## WMoTeS3 (P3m1): solving for the biaxial strain in the (0001) plane at a wanted volume per atom

Target: volume per atom of WMoTeS3 (P3m1) equal to 18.4 Å³ within 0.1 Å³, varying biaxial strain in the (0001) plane. Method PBE+D3(BJ), code VASP 6.6.1. There are no runs outside -3, -1.5, 0, +1.5 and +3 %, so intermediate settings cannot be checked.

I began at 0 % and got 18.8 Å³. The last value is too high, and stretching a crystal usually gives it more volume. The next setting is therefore −1.5 %, with a result of 18.4 Å³. So −1.5 % is the answer, giving 18.4 Å³ against a target of 18.4 Å³, after two runs.